### Screening crystals that contain antimony for a given minimum direct gap

Among 8 crystals that contain antimony, which has a minimum direct gap of 1.38 eV, within 0.04 eV? To find out, we calculated the minimum direct gap of one candidate at a time with PBE0 in VASP 6.6.1. We did not relax the structures again. They had already been relaxed with r2SCAN.

Before the search, the mean atomic mass of each candidate was already available. It is listed below.

```
candidate,mean atomic mass (u)
AgSbS2 (C2/c),73.4
Ga4SbP3 (Amm2),61.7
GaSb (zinc blende),95.7
In3SbAs2 (I-4m2),102.7
Ca2AuSb (Heusler),99.7
Al6Sb5As (Cm),70.5
Na4HgSb2 (R-3m),76.6
AlGa2SbAs2 (P3m1),73.0
```

Earlier results for crystals that contain antimony show that those with a higher mean atomic mass mostly have a smaller minimum direct gap. We use this to guide the choice of candidates.

1. The search begins with Al6Sb5As. Its minimum direct gap is 2.20 eV.
2. Since the result is too high, we moved to a higher mean atomic mass and calculated Na4HgSb2 (76.6 u), obtaining 2.11 eV.
3. Too high a value calls for a higher mean atomic mass. The next candidate is GaSb, at 95.7 u, and it gives 1.37 eV.

That matches the target of 1.38 eV, so this is the crystal sought, found after three runs.